To locate the biaxial strain in the (100) plane giving an in-plane stress of 1.2 GPa (within 0.3 GPa) for Cu3SbS4 (I-42m), a series of r2SCAN calculations was run in VASP. The grid of settings comprised -3, -1.5, +1.5 and +3 % only.

The initial setting was -1.5 %, giving -1.3 GPa.

The run so far had given a value that was too low. The next setting, +3 %, was taken on the side indicated because more stretching needs more tensile stress. It yielded 2.4 GPa.

A straight line through the last two runs reached the target at about +1.5 %. The nearest available setting was +1.5 %, which gave 1.2 GPa.

This was within the tolerance, and the search ended.